## Finding the biaxial strain in its plane that gives GaSe (single layer) a chosen maximum zone-centre phonon frequency without LO shift

The question is which biaxial strain in its plane brings the maximum zone-centre phonon frequency without LO shift of GaSe (single layer) to 303 cm⁻¹, within 1 cm⁻¹. Runs with PBEsol in GPAW 26.7.0 are used to find it. Each calculation must use one of the settings -1.2, 0, +1.2 and +2.4 %. Settings outside this list are not available.

At −1.2 %, the result is 317 cm⁻¹. The first run was made at an extreme setting. Its result was too high. This left only the settings on one side as candidates. The next choice was 0 %, which gave 312 cm⁻¹. A linear estimate puts the target at roughly +2.2 %. The nearest setting, +2.4 %, gives 303 cm⁻¹. The target was 303 cm⁻¹, and this result lies within the tolerance. The search therefore ends.